# Finding the strain along [0001] under uniaxial stress that gives WMoS4 (P-6m2) a chosen band gap

Target: a band gap of 0.93 eV for WMoS4 (P-6m2), within 0.01 eV. The setting to vary is the strain along [0001] under uniaxial stress. All runs use PBE+D3(BJ) in GPAW 26.7.0. Settings are fixed in advance. They are 0, +1.2, +2.4 and +3.6 %, and runs are possible at these only.

The search starts at 0 %. The result is 0.79 eV. The first run used the setting at one end of the range. Its value was too low. Only settings on one side remain. The next run uses +1.2 %. It gives 0.86 eV. A straight line through the last two runs reaches the target at about +2.4 %. The nearest available setting is +2.4 %. It gives 0.93 eV. The result meets the target of 0.93 eV within the tolerance. The search stops after three runs.